# A worked search: lattice thermal conductivity at 300 K across crystals that contain phosphorus

In this example we search 11 crystals that contain phosphorus for one with a lattice thermal conductivity at 300 K of 20.51 W/(m K), within 2.00 W/(m K). Each candidate's lattice thermal conductivity at 300 K is calculated in turn with PET-OMAD-S in UPET.

Earlier calculations give the Debye temperature for every candidate, as shown here.

| candidate | elastic Debye temperature (K) |
|---|---|
| In2SbP (P-4m2) | 223.92 |
| AlIn2SbP2 (I-4m2) | 243.75 |
| AlGa2AsP2 (I-4m2) | 390.21 |
| Al2InSbP2 (Cm) | 323.97 |
| BP (wurtzite) | 981.00 |
| AlGa3P4 (P3m1) | 416.64 |
| YPO4 (I4_1/amd) | 569.30 |
| K4HgP2 (R-3m) | 169.88 |
| InP (P4_2/mnm) | 240.84 |
| In2AsP (P-4m2) | 258.72 |
| Ga3In2As2P3 (R3m) | 305.41 |

Among crystals that contain phosphorus, a higher Debye temperature has mostly gone with a higher lattice thermal conductivity at 300 K in earlier results, and this helps us decide what to try next. The search starts with In2AsP, for which we obtain 36.31 W/(m K). The result is above the target, so the next candidate should have a lower Debye temperature. We choose In2SbP, with 223.92 K, and get 11.72 W/(m K). We are below the target, so we go to InP, whose Debye temperature is higher at 240.84 K. This gives 21.03 W/(m K). This is close enough, so this crystal is our answer after three runs.